# Selecting among crystals that contain tin by mean nearest-neighbour distance

Among 13 crystals that contain tin, we seek one whose mean nearest-neighbour distance is 2.719 Å within 0.020 Å, calculating candidates one by one with PBEsol in the unnamed plane-wave code.

The mean atomic mass of each candidate is already known and listed below.

```
candidate,mean atomic mass (u)
SnS2 (Fd-3m),61
LiOsSn2O6 (Fm-3m),53
CoAg2Sn (Pm),98
GaAuPd2Sn (P3m1),120
InAuPtSn (P3m1),156
SnGeSiC (Cm),58
WSnO5 (Amm2),55
Ni5AuSn6 (R-3),100
GeSn2Pb4C (Pm),144
Hf2SnO6 (Immm),64
Sn4Se7S (R3m),88
Sr2SnO4 (I4/mmm),51
Sr3Ru2SnO9 (P4/mmm),49
```

Among crystals that contain tin, a higher mean atomic mass mostly goes with a larger mean nearest-neighbour distance, according to earlier results. The search uses this trend to pick the next candidate.

For GaAuPd2Sn, the first candidate, the result is 2.603 Å.

The value is too low, which points to a higher mean atomic mass. The next candidate, GeSn2Pb4C at 144 u, gives 2.629 Å.

This is too low, so a crystal with a higher mean atomic mass is next: InAuPtSn, with 156 u. It gives 2.726 Å.

This is the crystal that matches 2.719 Å, found after three runs.